The aim is to locate the pressure for which InTe (rock salt) has a maximum zone-centre phonon frequency without LO shift of 89.65 cm⁻¹, accurate to 1.00 cm⁻¹, and VASP 6.6.1 calculations at the PBEsol level serve this purpose. Because runs can be performed only at 0, 1, 2 and 4 GPa, the discussion that follows is confined to these settings.

The opening run is made at 4 GPa and returns 109.97 cm⁻¹. A value that is too high at the very end of the range leaves only the settings on one side to be tried, and the search accordingly moved to 2 GPa, where the result was 100.48 cm⁻¹. On a linear estimate the target lies at about −0.3 GPa, and at 0 GPa, the nearest setting available, one obtains 89.47 cm⁻¹. As this result falls within the tolerance around the target of 89.65 cm⁻¹, the search stopped at this point.

For reference, the table below lists every run discussed so far, arranged in the sequence in which it was performed.

| pressure (GPa) | max. phonon at Γ, no LO shift (cm⁻¹) |
|---|---|
| 4 | 109.97 |
| 2 | 100.48 |
| 0 | 89.47 |